A search among crystals of three elements for a given elastic constant C11

The task is to find, among 14 crystals of three elements, one with an elastic constant C11 of 242.7 GPa ± 8.0 GPa. Candidates are calculated one by one with PET-OMat-S+D3(BJ) in UPET.

The candidates and their mean nearest-neighbour distances from earlier calculations are listed in the table.

```
candidate  structure  mean nearest-neighbour distance (Å)
Zn3HgTe4        P3m1                               2.6609
Ga4In3As7        R3m                               2.4994
Zn5Te3Se2      I-4m2                               2.5401
Hf2CN4         P-3m1                               1.7156
Zn3HgS4         P3m1                               2.3518
MgGeN2          P3m1                               1.8802
Hg2SeS         P-4m2                               2.5996
ZnAl2Se4         I-4                               2.4142
HgPbSe2         P3m1                               2.7240
HfSO           P2_13                               2.2361
Al2TeSe        P-6m2                               2.5500
YAlN2         P4/mmm                               2.2740
SnPbBr6           R3                               2.6973
Hf2P2S         P-3m1                               2.5585
```

Among crystals of three elements, those with a larger mean nearest-neighbour distance mostly have a lower elastic constant C11. Earlier results show this. The search uses it.

First comes Hg2SeS, with an elastic constant C11 of 80.2 GPa. The value is too low. So the next pick is HfSO, whose mean nearest-neighbour distance is smaller, at 2.2361 Å. It gives 220.6 GPa. That is too low. The next candidate has a smaller mean nearest-neighbour distance. It is MgGeN2, at 1.8802 Å, and it gives 240.4 GPa. Its value meets the target of 242.7 GPa. This is the crystal that was looked for.